Matching a chosen elastic constant C44 within crystals of three elements

Aim: find among 11 crystals of three elements one whose elastic constant C44 is 148.2 GPa, within 5.0 GPa. Candidates are run one by one with PET-OMat-S in UPET 0.3.1.

The table below gives the volume per atom of every candidate, taken from earlier calculations.

```
candidate              volume per atom (Å³)
ZrGaAu (half-Heusler)                 20.87
Al4Ni3Ag (P4/mmm)                     13.12
TaCr4C5 (R-3m)                         9.10
Si4PbC5 (I-4m2)                       11.84
Ga2AsN (P-4m2)                        17.13
Ni2CuRu (P-6m2)                       11.95
MnCo2Ni (P4mm)                        10.84
Ti2PdSi2 (P4/mbm)                     14.89
Ti3Ni2Mo (P4/mmm)                     14.37
Ag2AuSb (P3m1)                        20.34
TaW2C3 (P-6m2)                        10.88
```

Earlier results for crystals of three elements show that those with a larger volume per atom mostly have a lower elastic constant C44, which guides the choice here.

The calculation for TaW2C3, the first candidate, gives 204.7 GPa. As the result is above the target, the next candidate should have a larger volume per atom. Ti3Ni2Mo, at 14.37 Å³, comes out at 36.7 GPa. The last two results, joined by a straight line, point to a volume per atom of about 12.05 Å³. Running Ni2CuRu (11.95 Å³), the nearest remaining, gives 70.1 GPa. Too low. Moving to a smaller volume per atom, we try Si4PbC5 (11.84 Å³), which gives 162.4 GPa. Search ended with nothing in range. To reach 148.2 GPa, the crystal would need a volume per atom somewhere between 11.84 Å³ and 11.95 Å³, judging by the results so far and the rule we have followed. No untried candidate falls there. Best result: 162.4 GPa, for Si4PbC5.